### Selecting from crystals that contain iron by volume per atom

The question is which of 14 crystals that contain iron has a volume per atom of 10.94 Å³, within 0.20 Å³. The volume per atom is calculated with PET-OMat-S in UPET 0.3.1, one candidate at a time. Already known for each candidate is the mean atomic mass, listed as follows.

| candidate | mean atomic mass (u) |
|---|---|
| MnFePd9Pt (P3m1) | 105.30 |
| Fe2PdIr (P4/mmm) | 102.58 |
| GaFeCo2 (Heusler) | 60.86 |
| Li3Fe3NiO8 (R-3m) | 25.00 |
| MnFe2Co (P4mm) | 56.39 |
| HfFe3 (R-3m) | 86.51 |
| ZrFe2 (cubic Laves) | 67.64 |
| FeCo (WC type) | 57.39 |
| Zr2Fe8WMo (P3m1) | 75.75 |
| La2FeRuSi2 (P-4m2) | 81.82 |
| FeNi4 (C2/m) | 58.12 |
| FeCoC4 (R-3m) | 27.14 |
| ZnFeRuGe (I4/mmm) | 73.73 |
| FeNiN (P4/mmm) | 42.85 |

The choice is guided by earlier results for crystals that contain iron, in which the volume per atom is mostly larger where the mean atomic mass is higher.

Starting with Zr2Fe8WMo, the result is 13.24 Å³. Since the result lies above the target, the next candidate should have a lower mean atomic mass. The choice is FeCo (57.39 u), giving 9.99 Å³. A straight line through the two latest results suggests a mean atomic mass near 62.76 u. The remaining crystal closest to it is GaFeCo2 (60.86 u), with a result of 11.70 Å³. Since the result is too high, FeNi4 is taken next, with its lower mean atomic mass of 58.12 u. It gives 10.94 Å³. The result meets the target of 10.94 Å³ within the tolerance, so this is the crystal sought.